## Selection of a crystal with a given formation energy from a set of crystals of space group Immm that contain tellurium

Which of 8 crystals of space group Immm that contain tellurium has a formation energy of -0.0623 eV/atom, to within 0.0080 eV/atom, is determined by calculating one candidate after another with SevenNet-l3i5 in SevenNet. For each candidate, the mean nearest-neighbour distance has been obtained in earlier calculations. These values are collected in the table below.

```
candidate     mean nearest-neighbour distance (Å)
InSbTe3                                     3.120
GaIn3Te3Se                                  2.993
ScSbTe3                                     2.952
AlGaIn2Te3Se                                2.868
Al3GaTe3Se                                  2.779
Al2GaInTe3Se                                2.848
GaSbTe3                                     3.071
BiSbTe3                                     3.110
```

Candidates were chosen with reference to earlier results for crystals of space group Immm that contain tellurium, which show that a larger mean nearest-neighbour distance mostly goes with a higher formation energy. The calculation for GaSbTe3, chosen as the first candidate, gives -0.0999 eV/atom. As the value falls short of the target, a candidate with a larger mean nearest-neighbour distance is chosen, namely BiSbTe3 (3.110 Å), which yields -0.0618 eV/atom. As this value lies within the tolerance of the target, the search among the crystals was concluded with this candidate.